## Searching crystals of space group Pnma for a wanted band gap

The task: find, among 10 crystals of space group Pnma, one with a band gap of 2.129 eV, to within 0.200 eV. Each candidate is calculated separately with HSE06 in VASP 6.6.1. The structures used here come from an earlier relaxation with PBE.

Known in advance: the mean atomic mass of each candidate. Here it is:

| candidate | mean atomic mass (u) |
|---|---|
| LiMnAsO4 | 29 |
| BaZrS3 | 65 |
| PbAs2S4 | 69 |
| LaScO3 | 46 |
| CuSbS2 | 62 |
| CsAlH4 | 27 |
| GeF2 | 37 |
| CaF2 | 26 |
| BiSeI | 138 |
| CsI3 | 128 |

Earlier results for crystals of space group Pnma give a useful rule. A higher mean atomic mass mostly comes with a smaller band gap. So the mean atomic mass guides the choice. We calculate CsI3 first. It gives 2.775 eV. Since the result is too high, we choose a crystal with a higher mean atomic mass. This is BiSeI, at 138 u. Its result is 2.217 eV. This crystal meets the target of 2.129 eV. The search ends after two runs.